Question: which of 12 crystals that contain germanium has a mean nearest-neighbour distance of 2.504 Å, within 0.040 Å? The mean nearest-neighbour distance is calculated for one candidate at a time, with PBEsol in SIESTA.

Known mean atomic masses of the candidates:

| candidate | structure | mean atomic mass (u) |
|---|---|---|
| Hf2SiGeO8 | I-4 | 49 |
| ZnGeN2 | P3m1 | 42 |
| GeC | Cm | 42 |
| Cs4Ge3S3 | Fmm2 | 85 |
| Sc2GeSe | R-3m | 60 |
| Si7Ge3Sn4 | R3m | 64 |
| Li3Ge | Fm-3m | 23 |
| Cu2GeO4 | I-42m | 38 |
| ZrSiGeO6 | P2 | 32 |
| Ge4SnSe5 | Cm | 80 |
| ZrGeSn2O8 | Pm | 44 |
| GeTe | WC type | 100 |

Choice of candidate uses a trend from earlier results: among crystals that contain germanium, those with a higher mean atomic mass mostly have a larger mean nearest-neighbour distance.

1. First candidate: GeC, with a mean nearest-neighbour distance of 1.860 Å.
2. The result lies below the target. The next candidate therefore has a higher mean atomic mass: Ge4SnSe5, at 80 u, which gives 2.707 Å.
3. Drawing a straight line through the two latest points gives a mean atomic mass of roughly 71 u. Si7Ge3Sn4, with 64 u, is nearest and yields 2.483 Å.

This crystal fits the target, and the search ends after three runs.